The aim is to find the pressure that brings the minimum direct gap of Se2C (rutile) to 1.23 eV, within a tolerance of 0.04 eV. The calculations are carried out with rVV10 in Quantum ESPRESSO 7.5. It should be recorded that runs were possible at 0, 1.5, 3, 4.5 and 6 GPa and at no other settings.

Starting at 4.5 GPa, the calculation yielded 1.34 eV. The value exceeds the target, and one run alone does not indicate the direction. A second run at 1.5 GPa gave 1.67 eV. A linear estimate from the last two results places the target near 5.5 GPa. The run at 6 GPa, the closest setting available, gave 1.20 eV. This result falls within the accepted tolerance around the target of 1.23 eV. No further setting was tested.